Question: at what biaxial strain in the (11-20) plane is the minimum direct gap of ScInN2 (R-3m) equal to 2.562 eV, within 0.030 eV? Method: PBEsol calculations with the unnamed plane-wave code. Only the settings 0, +1, +2 and +3 % are available for runs.

The search begins at +2 %, which gives 2.183 eV. The value is too low. With only one run we cannot yet tell which direction raises it, so a second run follows at +3 %: 1.968 eV. A linear estimate from the last two runs points to about +0.2 %, so we run at 0 %, the closest setting, and get 2.553 eV. The result is within the tolerance, so no more runs are needed. The search took three runs.

The runs described above appear below in the same order as they were made.

| strain (%) | minimum direct gap (eV) |
|---|---|
| 2 | 2.183 |
| 3 | 1.968 |
| 0 | 2.553 |